We wanted to find the strain along [0001] under uniaxial stress at which the volume per atom of Zn2SeS (R3m) came to 20.96 Å³, within 0.01 Å³, and answered this with PBEsol calculations in VASP. The available settings were -0.8, 0, +0.8 and +1.6 %, and no calculations were made between or beyond them.

Starting at 0 %, we found 20.79 Å³.

At this stage the value was too low. It is known that stretching a crystal usually gives it more volume. The search therefore continued with +1.6 %, and the result was 20.96 Å³.

The result was close enough to 20.96 Å³, within the tolerance, and the search stopped here.